## Picking one of the crystals of three elements by its effective electron mass

Which of these 16 crystals of three elements has an effective electron mass of 0.57 mₑ, within 0.03 mₑ? To answer that, the candidates were calculated one at a time with r2SCAN in VASP.

The table below lists the band gap for each candidate, as known from earlier calculations.

| candidate | structure | band gap (eV) |
|---|---|---|
| K2PtBr4 | P4/mmm | 1.7 |
| HfSnO4 | Pmma | 3.5 |
| Li4IBr3 | Pm-3m | 5.7 |
| TlGeI3 | cubic perovskite | 0.3 |
| MgCd2Te3 | Imm2 | 1.7 |
| Ga4InN5 | R-3m | 1.0 |
| Li3SbS3 | R-3 | 2.3 |
| KZn4As3 | P4/mmm | 0.4 |
| AlGa4Sb5 | Imm2 | 0.7 |
| Cd4Te3Se | I-42m | 1.1 |
| SnSiO4 | P6_3 | 3.8 |
| Si3Ge3N8 | R3 | 3.6 |
| Al3GaS6 | Cm | 2.1 |
| Cd3Se2S | R3 | 1.2 |
| Lu2Zr2O7 | Fd-3m | 2.8 |
| CdSnF6 | R-3 | 4.8 |

Among crystals of three elements, a larger band gap has mostly gone with a larger effective electron mass in earlier results. I used that to guide the choice. The first candidate is Ga4InN5, and its effective electron mass comes out at 0.24 mₑ. This is less than the target, which points toward a larger band gap. Lu2Zr2O7, with 2.8 eV, gives 0.60 mₑ. This crystal is the answer, since its result is within the tolerance of the target.